This part of the report searches for the pressure that gives Rb2SeI3Cl3 (R3m) a mean nearest-neighbour distance of 2.7388 Å, within 0.0040 Å, based on calculations with PBEsol in VASP 6.6.1. Only the settings 0, 2, 4 and 6 GPa were available for the runs.

The search begins at 0 GPa, where the result is 2.8085 Å. It is known that pressure usually brings the atoms closer together. As the current value was too high, this pointed towards 4 GPa, and that run returned 2.7621 Å.

Drawing a straight line through the last two results, the target would be reached at about 6.0 GPa. The closest setting available is 6 GPa, and it gives 2.7384 Å. As this falls within the allowed deviation from 2.7388 Å, the search stopped here, having taken three runs in total.